# The strain along [0001] under uniaxial stress at which ZnS (wurtzite) attains a chosen minimum direct gap

For ZnS (wurtzite), we searched for the strain along [0001] under uniaxial stress that brings the minimum direct gap to 2.19 eV, allowing a deviation of 0.01 eV, using PBE as implemented in SIESTA. Runs are available at -0.5, 0, +0.5 and +1 % and at no other settings.

At 0 %, the starting point, the result is 2.22 eV. The value lies above the target. With only one point we cannot tell the direction, so we tried +0.5 % next and obtained 2.19 eV. The result falls within the tolerance, so this setting is the one we keep.